The task: find, among 9 crystals of space group Pc, a crystal whose band gap is 0.95 eV, within 0.20 eV. Each candidate gets its own HSE06@PBE calculation in GPAW. r2SCAN supplies the relaxed structures on which these calculations rest.

For each candidate, the table gives the known mean atomic mass.

| candidate | mean atomic mass (u) |
|---|---|
| Li2MgSnS4 | 35.6 |
| AlIn3N4 | 53.4 |
| Na2ZnSiO4 | 25.4 |
| Li2AlGaO4 | 21.8 |
| LuTaO4 | 70.0 |
| Ag4TeSe | 106.3 |
| MgZn3O4 | 35.6 |
| TaNbN2 | 75.5 |
| ZnAg2SiS4 | 54.7 |

For crystals of space group Pc, earlier results link a higher mean atomic mass to a smaller band gap in most cases. We let this steer the search.

The first candidate is LuTaO4. It gives 5.66 eV. The value is too high. Next comes Ag4TeSe, whose mean atomic mass of 106.3 u is higher, and it gives 0.21 eV. The result falls short, so we pick TaNbN2, whose mean atomic mass is lower at 75.5 u. We obtain 0.90 eV. The result lies within the tolerance of the target, which makes this the crystal we seek.